# Screening crystals that contain vanadium for a target band gap

Target: a band gap of 2.205 eV, within 0.100 eV. Candidates: 14 crystals that contain vanadium. Method: PBE0 in VASP 6.6.1, one candidate per run. We used structures relaxed with r2SCAN. The mean atomic mass is known for every candidate. It is listed below.

```
candidate	structure	mean atomic mass (u)
VTl3Se4	I-43m	122.50
CaVAsO6	Cm	29.10
V2AlBiO8	P-1	38.82
VCdO3	Cmcm	42.27
V4AlGaBi2O16	P1	40.60
HfTi2VO8	Cm	37.76
Na3V6N11	P4bm	26.43
Cs2CaV4O12	P4/mmm	36.93
LuVSe4	I4_1/amd	90.30
Na3VSe4	I-43m	54.47
MgVAsO6	Cm	27.35
VZnAsO6	Cm	31.92
Sr2VInO6	Fm-3m	43.70
V2GaBiO8	P-1	42.38
```

For crystals that contain vanadium, mean atomic mass and band gap mostly move in opposite directions in earlier results. A higher mean atomic mass therefore suggests a smaller band gap.

1. We start with MgVAsO6. It gives 4.619 eV.
2. Too high, so a crystal with a higher mean atomic mass is tried: LuVSe4, at 90.30 u, which gives 1.672 eV.
3. Below the target, the search moves to a lower mean atomic mass and takes Na3VSe4 (54.47 u). This gives 2.187 eV.

This is the crystal sought. In total, three runs were made.